### Search over strain along [110] under uniaxial stress for a target density of LaIn3 (Cu3Au type)

The target is a density of 7.43 g/cm³ for LaIn3 (Cu3Au type), with a tolerance of 0.01 g/cm³. The setting varied is strain along [110] under uniaxial stress, and each point is calculated with PBE+D3(BJ) in Quantum ESPRESSO. Calculations are available only at 0, +1.5, +3 and +4.5 %.

The search begins at 0 %, with a result of 7.59 g/cm³. The current value is too high. It is known that stretching a crystal usually lowers its density. Accordingly, +3 % comes next and yields 7.48 g/cm³. The last two runs, joined by a straight line, point to about +4.4 %. At +4.5 %, the nearest setting available, the result is 7.43 g/cm³. This meets the target within the tolerance, which ends the search.

For reference, the full sequence of runs is tabulated below.

```json
[
  {"strain (%)": 0, "density (g/cm³)": 7.59},
  {"strain (%)": 3, "density (g/cm³)": 7.48},
  {"strain (%)": 4.5, "density (g/cm³)": 7.43}
]
```